Which biaxial strain in its plane gives Sn3PbSe2S2 (single layer) a film height of 2.873 Å, within 0.006 Å? Each run is a SevenNet-l3i5 calculation in SevenNet 0.13.0. Calculations can be done at -1.5, -0.75, 0, +0.75 and +1.5 % only.

Starting at 0 %, the result is 2.900 Å. Too high. One run does not show which way to go, so a second run is made at +0.75 %: 2.875 Å. This meets the target within the tolerance, and no further runs are needed.